I was looking for one among 14 films that contain indium with a surface energy of 1.305 J/m², to within 0.040 J/m². Each candidate was calculated in turn in UPET 0.3.1 using PET-OMat-S+D3(BJ).

The mean nearest-neighbour distance of each candidate was already known from earlier calculations:

| candidate | crystal structure | film | mean nearest-neighbour distance (Å) |
|---|---|---|---|
| AlIn4As5(100) | I-4m2 | 6.4 Å | 2.60 |
| GaInBiAs(11-20) | R3m | 4.5 Å | 2.57 |
| AlGa2In2P5(11-20) | R3m | 6.0 Å | 2.40 |
| In2O3(10-11) | R-3c | 4.6 Å | 2.09 |
| AlInSe3(11-20) | R3c | 6.6 Å | 2.48 |
| GaIn2P3(100) | I-4m2 | 4.0 Å | 2.42 |
| In4AsP2N(11-20) | R3m | 4.1 Å | 2.37 |
| InAs(110) | zinc blende | 17.2 Å | 2.64 |
| ScIn2N3(100) | Cmc2_1 | 16.0 Å | 2.10 |
| In2GeTe(110) | I-42d | 4.5 Å | 2.72 |
| InCuO2(10-10) | R-3m | 4.8 Å | 1.88 |
| In2PN(100) | Pmn2_1 | 7.6 Å | 2.23 |
| GaIn2SbAs2(010) | Cm | 4.3 Å | 2.54 |
| ScAlIn2N4(010) | Cm | 3.4 Å | 1.92 |

I relied on a trend seen in earlier results for films that contain indium: a larger mean nearest-neighbour distance mostly came with a lower surface energy.

1. I started with In2GeTe(110), which gave 0.454 J/m².
2. Too low, so I moved to a smaller mean nearest-neighbour distance and tried In2PN(100), whose mean nearest-neighbour distance is 2.23 Å. The result was 0.944 J/m².
3. The result was below the target, so the next candidate needed a smaller mean nearest-neighbour distance. I chose In2O3(10-11) (2.09 Å), which gave 1.318 J/m².

With this crystal inside the tolerance, the search was complete after three runs.